Our goal is a lattice parameter a of 5.777 Å, within 0.060 Å, and the candidates are 10 crystals with the rock-salt structure. Each is calculated separately with PW91 using VASP.

Below, the candidates are listed together with their mean atomic mass, which is already known.

```json
[
  {"candidate": "SnAs", "mean atomic mass (u)": 96.82},
  {"candidate": "ZrN", "mean atomic mass (u)": 52.62},
  {"candidate": "InP", "mean atomic mass (u)": 72.90},
  {"candidate": "PbSe", "mean atomic mass (u)": 143.09},
  {"candidate": "TaC", "mean atomic mass (u)": 96.48},
  {"candidate": "SiC", "mean atomic mass (u)": 20.05},
  {"candidate": "KF", "mean atomic mass (u)": 29.05},
  {"candidate": "TiC", "mean atomic mass (u)": 29.94},
  {"candidate": "GeSn", "mean atomic mass (u)": 95.67},
  {"candidate": "GeS", "mean atomic mass (u)": 52.34}
]
```

Since earlier results for crystals with the rock-salt structure show that a higher mean atomic mass mostly goes with a larger lattice parameter a, the mean atomic mass of each candidate serves as a guide in choosing which one to try.

We start with InP, for which the calculation gives 5.542 Å. Since the value lies below the target, we turn to a crystal with a higher mean atomic mass, namely TaC with 96.48 u, and obtain 4.485 Å. The calculation for TaC goes against the rule of thumb, since the result moved away from the target. Other factors besides the mean atomic mass matter, but we continue the search. Because the last value is too low, the next candidate should have a higher mean atomic mass. PbSe, at 143.09 u, is chosen and yields 6.207 Å. That result is too high, so a crystal with a lower mean atomic mass comes next: SnAs, whose mean atomic mass is 96.82 u. It gives 5.811 Å. Because this result meets the target of 5.777 Å within the tolerance, this crystal is the one the search was after.